Among 10 crystals of space group P-3m1, we look for one whose density equals 12.6 g/cm³ within 0.4 g/cm³. VASP calculates the density at the PBE level for one candidate at a time.

The table below lists the known mean atomic mass of each candidate.

\begin{tabular}{lr}
\hline
candidate & mean atomic mass (u) \\
\hline
Zr2TaGe2 & 101.7 \\
Al3BN2 & 20.0 \\
Si3Bi2Te2 & 108.2 \\
Hf3C2 & 111.9 \\
Sr3Br2 & 84.5 \\
Sn2P3 & 66.1 \\
TaAu2Mo2 & 153.4 \\
Ge2Sb2S & 84.2 \\
HoMoN2 & 72.2 \\
HfTi5N6 & 41.8 \\
\hline
\end{tabular}

Earlier results for crystals of space group P-3m1 show that a higher mean atomic mass mostly goes with a higher density. This guides the choice of the next candidate. The first calculation, for HfTi5N6, returns a density of 7.0 g/cm³. Too low. The next choice is Zr2TaGe2, with a higher mean atomic mass of 101.7 u, and it returns 8.2 g/cm³. The result falls short of the target. We move to a higher mean atomic mass and take TaAu2Mo2 (153.4 u), which yields 13.4 g/cm³. The result exceeds the target. We move to a lower mean atomic mass and take Hf3C2 (111.9 u), which yields 12.5 g/cm³. Hf3C2 lands at 12.5 g/cm³, within tolerance, and ends the search after four runs.